Target: an elastic constant C33 of 445.20 GPa for ZnSiN2 (P3m1), within 4.00 GPa. Variable: biaxial strain in the (0001) plane. Method: PBEsol in Quantum ESPRESSO 7.5. Only the settings -2, -1, 0, +1 and +2 % are accessible to the calculations.

The search starts at 0 %, which gives 405.18 GPa. This is below the target. One run does not show which direction raises the value, so a second run is made at −2 %. It gives 446.63 GPa. That lies within the tolerance, so no further run is needed. Total: two runs.